## Adjustment of biaxial strain in its plane for a prescribed maximum zone-centre phonon frequency without LO shift of CoCl2 (single layer)

Sought: the biaxial strain in its plane that gives CoCl2 (single layer) a maximum zone-centre phonon frequency without LO shift of 241.1 cm⁻¹, within 0.9 cm⁻¹. All runs were made with PET-OMat-S in UPET. No settings other than 0, +1.2, +2.4 and +3.6 % were considered in the calculations.

First, a run at 0 % is performed, giving 246.9 cm⁻¹. A value that was too high was obtained in the first run, which used one of the two extreme settings. The remaining candidates all lay on one side, and +1.2 % was taken next. The result was 241.3 cm⁻¹. The target 241.1 cm⁻¹ is thereby reached within the tolerance, and no further runs were made.